**Screening films with (010) faces by minimum direct gap**

Goal: among 11 films with (010) faces, find one with a minimum direct gap of 0.771 eV, within 0.100 eV. Minimum direct gap is calculated one candidate at a time with r2SCAN in the unnamed code.

Mean nearest-neighbour distance of the candidates, from earlier calculations:

```
candidate      crystal structure    film  mean nearest-neighbour distance (Å)
HfSiO4(010)                 Cmmm   9.8 Å                                 1.85
AlBN2(010)                Pmc2_1  10.1 Å                                 1.66
ZrGeO4(010)                 Cmmm   6.7 Å                                 1.90
NaCdSb(010)                 Pnma   7.1 Å                                 2.96
TaGaO4(010)                 P2/c  16.7 Å                                 1.90
Si7C(010)                     Cm   3.6 Å                                 2.03
YNbO4(010)                  C2/c  16.4 Å                                 1.94
MgZnO2(010)               Pmc2_1   5.6 Å                                 1.89
CsCN(010)                   Amm2  11.5 Å                                 1.87
AlIn4Sb5(010)                 Cm   9.1 Å                                 2.76
BaSe2(010)                  C2/c   9.6 Å                                 2.68
```

Earlier results on films with (010) faces show a trend: where mean nearest-neighbour distance is larger, minimum direct gap is mostly smaller. Candidates are chosen with this in mind.

Starting with YNbO4(010), the minimum direct gap comes out as 3.909 eV.

The result is above target, so NaCdSb(010), with a larger mean nearest-neighbour distance of 2.96 Å, is next. It gives 0.783 eV.

Match found after two runs: this is the crystal that was sought.